Which of 11 crystals of space group C2/m has a density of 3.2 g/cm³, within 0.4 g/cm³? To find out, I calculated the density for one candidate at a time. I used MS2 in GPAW.

The table below shows the known mean atomic mass of each candidate.

\begin{tabular}{lr}
\hline
candidate & mean atomic mass (u) \\
\hline
Li2YScS4 & 34.50 \\
Zr2HfCo6Si6 & 58.87 \\
NiCu5 & 62.74 \\
NiWSi4 & 59.15 \\
Sr2NiTeO6 & 45.75 \\
Al4Ni & 33.32 \\
NiRuSi4 & 45.35 \\
Li2ScBiS4 & 49.51 \\
Ta4NbVC4 & 91.57 \\
Li2ScAsS4 & 32.75 \\
HfTa4NbC4 & 104.32 \\
\hline
\end{tabular}

The choice of candidate follows earlier results. For crystals of space group C2/m, the mean atomic mass and the density mostly rise together. I started with NiCu5. The calculation gives 9.4 g/cm³. The last result is above the target. So I looked for a lower mean atomic mass. Li2ScAsS4 has a mean atomic mass of 32.75 u and gives 3.1 g/cm³. This crystal meets the target. No further candidates need to be checked.